We look for a crystal among 11 sheets that contain selenium whose electron affinity is 3.86 eV, to within 0.08 eV. Each candidate is calculated in turn with optB88-vdW, using VASP 6.6.1. The crystal structures used here had been relaxed beforehand with PBE+D3(BJ).

Earlier calculations provide the band gap for every candidate, as summarised below.

| candidate | form | band gap (eV) |
|---|---|---|
| HfSn2Se6 | 2 layers | 0.248 |
| InSe | 3 layers | 0.733 |
| Bi2Se3 | 2 layers | 0.498 |
| WSeS | 4 layers | 0.845 |
| MoSeS | 2 layers | 0.891 |
| ZrHfSe4 | single layer | 0.413 |
| WSe2 | 2 layers | 1.253 |
| WMoTe2Se2 | single layer | 1.303 |
| GeSnSe4 | single layer | 0.192 |
| PtSe2 | single layer | 1.303 |
| Sb2Se3 | single layer | 0.624 |

Since earlier results for sheets that contain selenium show that a larger band gap mostly goes with a smaller electron affinity, the band gap serves as a guide in this search.

The search begins with MoSeS. Its calculated electron affinity is 3.96 eV.

This is too high, so a crystal with a larger band gap is next: WSe2, whose band gap is 1.253 eV. It gives 3.95 eV.

Since the value is too high, the next candidate is WMoTe2Se2, with a larger band gap of 1.303 eV. Its result is 3.83 eV.

This is within the tolerance: WMoTe2Se2 has a value of 3.83 eV.